Looking through crystals that contain lead for a given minimum direct gap

Among 11 crystals that contain lead, which one reaches a minimum direct gap of 4.0 eV, to within 0.1 eV? Candidates are calculated one by one with r2SCAN in the unnamed code.

Below, the candidates are listed with their mean nearest-neighbour distance, taken from earlier calculations.

```json
[
  {"candidate": "PbTiO3", "structure": "P2_1/m", "mean nearest-neighbour distance (Å)": 1.9153},
  {"candidate": "Zr2TiPb3O9", "structure": "Amm2", "mean nearest-neighbour distance (Å)": 2.0613},
  {"candidate": "PbIF", "structure": "P4/nmm", "mean nearest-neighbour distance (Å)": 2.8299},
  {"candidate": "ZrHfPb2O6", "structure": "Pmm2", "mean nearest-neighbour distance (Å)": 2.1340},
  {"candidate": "Cs2RbPb3I9", "structure": "P-3m1", "mean nearest-neighbour distance (Å)": 3.4210},
  {"candidate": "HgPb2F6", "structure": "I4/mmm", "mean nearest-neighbour distance (Å)": 2.3249},
  {"candidate": "Pb5Te3Se2", "structure": "R-3m", "mean nearest-neighbour distance (Å)": 3.1806},
  {"candidate": "Cs2GePbCl6", "structure": "Fm-3m", "mean nearest-neighbour distance (Å)": 2.9001},
  {"candidate": "WPb3BrClO5", "structure": "Cmcm", "mean nearest-neighbour distance (Å)": 2.2454},
  {"candidate": "CsPbBr3", "structure": "cubic perovskite", "mean nearest-neighbour distance (Å)": 3.2141},
  {"candidate": "WPbO4", "structure": "I4_1/amd", "mean nearest-neighbour distance (Å)": 1.9081}
]
```

For crystals that contain lead, earlier results suggest that a larger mean nearest-neighbour distance mostly goes with a smaller minimum direct gap, and the choice of candidates follows this.

PbTiO3 is calculated first and gives 3.4 eV. Since the value is too low, a smaller mean nearest-neighbour distance is needed. WPbO4 has 1.9081 Å and gives 4.0 eV. This is the crystal that was looked for, so the search ends here.